## Lattice parameter a of MgCdCu2O4 (P4mm) as a function of pressure

This search determines the pressure that gives MgCdCu2O4 (P4mm) a lattice parameter a of 3.90 Å within 0.01 Å. Each run is a rev-vdW-DF2 calculation in VASP. Only the following settings can be computed: 0, 2.5, 5 and 7.5 GPa.

Starting at 0 GPa, the result is 3.93 Å.

The value so far is too high. Since pressure usually shortens the lattice parameters, the next setting is 2.5 GPa, which gives 3.90 Å.

With this result the target of 3.90 Å is met within the tolerance, after two runs in total.